## Setting the mean nearest-neighbour distance of Sr2HfRuO6 (C2/m) by adjusting the biaxial strain in the (100) plane

The question here is at which biaxial strain in the (100) plane the mean nearest-neighbour distance of Sr2HfRuO6 (C2/m) reaches 2.1181 Å, to within 0.0020 Å. We answer it with SevenNet-l3i5 calculations in SevenNet. The set of possible runs is fixed: -2, -1, 0, +1 and +2 %.

At 0 %, the first value obtained is 2.1300 Å. The value so far is too high. Since stretching a crystal usually moves its atoms apart, the next run moves to -1 %, which gives 2.1170 Å. That is within the tolerance, and the search is complete.